There are 17 films with (10-10) faces. We need one with a surface energy of 0.739 J/m² within 0.090 J/m². Each candidate is run separately with PET-OMat-S in UPET 0.3.1. Earlier calculations give the mean nearest-neighbour distance of each candidate:

| candidate | crystal structure | film | mean nearest-neighbour distance (Å) |
|---|---|---|---|
| FeGe(10-10) | P6/mmm | 11.5 Å | 2.435 |
| CdS(10-10) | wurtzite | 18.2 Å | 2.534 |
| BaZnO2(10-10) | P3_121 | 17.0 Å | 2.110 |
| NbMnAs2(10-10) | P-3m1 | 6.2 Å | 2.512 |
| Ti2O(10-10) | CdI2 type | 5.2 Å | 2.037 |
| PtTe(10-10) | NiAs type | 11.0 Å | 2.787 |
| Mg2Zn3CdO6(10-10) | P31m | 9.9 Å | 1.968 |
| Si2C(10-10) | P-3m1 | 11.1 Å | 1.903 |
| CaGa2(10-10) | P6_3/mmc | 15.7 Å | 2.825 |
| Mo2N(10-10) | P6_3/mmc | 9.9 Å | 2.136 |
| RhPb(10-10) | P6/mmm | 8.2 Å | 2.766 |
| Pd6Si2Ge(10-10) | P-62m | 22.7 Å | 2.459 |
| VMoAs2(10-10) | P-3m1 | 8.6 Å | 2.464 |
| LaY(10-10) | R-3m | 6.4 Å | 3.409 |
| Hf3CN2(10-10) | P-3m1 | 8.4 Å | 2.141 |
| Cr2AlC(10-10) | P6_3/mmc | 7.3 Å | 2.126 |
| AlCu(10-10) | R-3m | 7.1 Å | 2.495 |

Earlier results on films with (10-10) faces are used here. In that group, the surface energy is mostly lower where the mean nearest-neighbour distance is larger.

Ti2O(10-10) is calculated first and gives 2.113 J/m². Too high. We choose RhPb(10-10), with a larger mean nearest-neighbour distance of 2.766 Å. It gives 0.845 J/m². By a straight line through the last two results, the target lies near 2.827 Å in mean nearest-neighbour distance. CaGa2(10-10) is closest at 2.825 Å. It gives 1.150 J/m². The result for CaGa2(10-10) moved away from the target, against the rule of thumb. The mean nearest-neighbour distance does not decide alone. The search continues. Since the result exceeds the target, the next choice is LaY(10-10), whose mean nearest-neighbour distance of 3.409 Å is larger. It yields 0.769 J/m². This is the crystal in question, and the search is done.